The question here is which of 11 crystals of four elements has a minimum direct gap of 4.28 eV, within 0.10 eV, with the minimum direct gap calculated for one candidate at a time at the LDA level in VASP.

The table below lists the formation energy of each candidate, taken from earlier calculations.

```
candidate   structure  formation energy (eV/atom)
NaLaSn2O6        Pmm2                       -2.46
LaLuAl2O6        Imm2                       -3.77
Y6AlInN8         C2/m                       -1.70
Zn6Te3SeS2         Cm                       -0.56
La2YAlO6          R-3                       -3.76
KLaZr2O6         Pmm2                       -3.60
Cd4SnSeS4       I-4m2                       -0.52
TiZnWO6            Cm                       -2.58
K2TaSbO6       P4/mmm                       -2.50
Al2GaAsP2        Imm2                       -0.50
CaTi2PbO6       I-42m                       -3.12
```

Earlier results for crystals of four elements show that those with a higher formation energy mostly have a smaller minimum direct gap, and this trend guided the choice of candidates.

The first calculation, for NaLaSn2O6, returns 2.43 eV. Because the last value is too low, LaLuAl2O6 is chosen next for its lower formation energy of -3.77 eV/atom, yielding 4.40 eV. A straight line through the last two points indicates a formation energy of about -3.69 eV/atom, and La2YAlO6, whose formation energy of -3.76 eV/atom is the nearest among the rest, returns 4.32 eV. La2YAlO6 meets the target with 4.32 eV, after three runs.